The question considered is which of 9 elemental crystals reaches an elastic constant C44 of 69 GPa, with a tolerance of 3 GPa. The elastic constant C44 is computed candidate by candidate, with optB88-vdW in SIESTA. The volume per atom of each candidate is known from earlier calculations and is listed below.

```
candidate    volume per atom (Å³)
Ir (fcc)                    14.67
Pm (fcc)                    33.09
Li (bcc)                    19.76
Mg (fcc)                    22.78
Au (bcc)                    17.91
Cd (R-3m)                   22.30
Te (Pm-3m)                  33.60
Te (P3_121)                 34.29
Pt (fcc)                    15.78
```

Among elemental crystals, a larger volume per atom has mostly gone with a lower elastic constant C44 in earlier results, and the search uses this as a guide.

Cd is taken first. Its elastic constant C44 comes out as 17 GPa.

Since the result is below target, Pt is chosen for its smaller volume per atom of 15.78 Å³. It gives 67 GPa.

This value lies within the tolerance, which identifies the crystal sought. The search stops after two runs.